At which thickness of a hydrogen-capped film with (110) faces does the band gap of SiGe (zinc blende) reach 2.525 eV, within 0.070 eV? Calculations with PBE0@PBE in GPAW answer this. All crystal structures had first been relaxed with PBEsol, and the calculations start from these. Only the settings 3.9, 7.8, 11.7 and 15.7 Å are available for the runs, so the answer has to be one of these.

We start at 11.7 Å. The result is 2.197 eV. The value lies below the target, but from one run we cannot tell which way to move. A run at 7.8 Å gives 2.485 eV. Since this value lies within the tolerance, no further run is needed.